## Tuning the mean nearest-neighbour distance of Mo (bcc) by share of Mo replaced by W

Calculations with SG4, carried out in VASP, are used to find the share of Mo replaced by W that brings the mean nearest-neighbour distance of Mo (bcc) to 2.735 Å, within 0.001 Å. Of all possible settings, only 0, 25, 50, 75 and 100 % are covered by calculations.

A first calculation at 25 % returns 2.718 Å. This is too low. A single run does not show which way to go, so a second run is made at 75 %. It gives 2.730 Å.

Drawing a straight line through the two latest results puts the target near 96 %. At 100 %, the nearest setting, the result is 2.735 Å. With that, the result lies within the tolerance, and the search stops after three runs.